Finding a crystal with a given maximum gap near the Fermi level among point defects in crystals that contain bismuth

Which of 10 point defects in crystals that contain bismuth has a maximum gap near the Fermi level of 0.420 eV, within 0.020 eV? We answer this one candidate at a time. Each calculation uses r2SCAN+rVV10 in the unnamed plane-wave code.

The table gives the change in volume per atom for each candidate. These values come from earlier calculations.

```
candidate    crystal structure                      defect  change in volume (%)
Bi4Sb2Te9                 C2/m  Ge-doped, cell of 30 atoms                −1.710
SrBi2O4                   C2/m   S-doped, cell of 28 atoms                 8.733
BiSb5Te6Se3                 Cm  Cd-doped, cell of 30 atoms                −1.434
BaBiO3                    C2/m                    12.5% As                −2.667
GeBi2Te4                   R3m                    6.25% As                −2.644
Y3BiO3                    C2/m  Se-doped, cell of 28 atoms                 4.283
SnBiSbTe4                 C2/m  Ag-doped, cell of 42 atoms                −2.041
BiAs2S4                     P1  Ge-doped, cell of 28 atoms                 0.449
SiBi4Te7                 P-3m1                    6.25% Pb                −0.812
SrAgBiSe3               P2_1/m  Sn-doped, cell of 24 atoms                −0.812
```

Among point defects in crystals that contain bismuth, a larger change in volume per atom mostly goes with a larger maximum gap near the Fermi level. Earlier results show this. We use it to pick the next candidate.

First candidate: Ag-doped SnBiSbTe4, with a maximum gap near the Fermi level of 0.499 eV. Too high. The next candidate needs a smaller change in volume per atom. We take GeBi2Te4 with 6.25% As, at −2.644 %. The result is 0.430 eV. This crystal is the one we were looking for. The search ends.